## Finding the biaxial strain in the (001) plane that gives La2TeO2 (I4/mmm) the density I want

To find the biaxial strain in the (001) plane at which La2TeO2 (I4/mmm) has a density of 6.53 g/cm³ (within 0.02 g/cm³), I ran a series of PBE calculations with VASP 6.6.1. The calculations can only be done at -2, -1, 0, +1 and +2 %, not at values in between.

The search begins at 0 %, which gives 6.44 g/cm³.

The value so far is too low, and since stretching a crystal usually lowers its density, the next setting to try is −1 %, which gives 6.52 g/cm³.

The result is within the tolerance, which ends the search after two runs.